### Finding the right maximum zone-centre phonon frequency without LO shift among crystals of space group R3m

We looked among 12 crystals of space group R3m for one whose maximum zone-centre phonon frequency without LO shift came to 568.99 cm⁻¹, within 20.00 cm⁻¹, calculating one candidate after another with PET-MAD-S 1.6 in UPET.

The bulk modulus of the candidates had been calculated before, and the values appear in the table below.

| candidate | bulk modulus (GPa) |
|---|---|
| Al2InBSb4 | 52.9 |
| AuSbTe2 | 46.2 |
| Ga4CdSb4Se | 47.8 |
| HfVSiN | 171.4 |
| Cd5Te2Se2S | 44.4 |
| Be3Cd4Te6Se | 45.2 |
| Al7Sb5As2 | 54.6 |
| MgCd4Te5 | 36.9 |
| In5As3P2 | 59.3 |
| CuAgBr2 | 39.1 |
| MgZn4SeS4 | 68.1 |
| YSc3AlN5 | 193.1 |

Earlier results for crystals of space group R3m showed that those with a higher bulk modulus mostly had a higher maximum zone-centre phonon frequency without LO shift, and this guided the choice. First came AuSbTe2, and its maximum zone-centre phonon frequency without LO shift turned out to be 144.86 cm⁻¹. That was too low, so the next candidate had a higher bulk modulus: HfVSiN, with 171.4 GPa. It gave 565.66 cm⁻¹. This was the crystal in question, since its value lay within the tolerance of the target.